You wanted to know what biaxial strain in the (001) plane brings the density of HfNi2Si2 (I4/mmm) to 8.596 g/cm³, give or take 0.010 g/cm³. I ran r2SCAN calculations in the unnamed plane-wave code to find out. We can run at -1, 0, +1 and +2 %, but not at anything in between or beyond those.

I started at 0 %, which gave 8.762 g/cm³. Because stretching a crystal usually lowers its density, a value that is too high tells you which side of the range to search. I therefore went to +1 % and got 8.682 g/cm³.

A linear estimate from the last two points puts the target at roughly +2.1 %, so the next run was at +2 %, the closest available setting, giving 8.600 g/cm³. That falls within the tolerance, so no further runs were needed.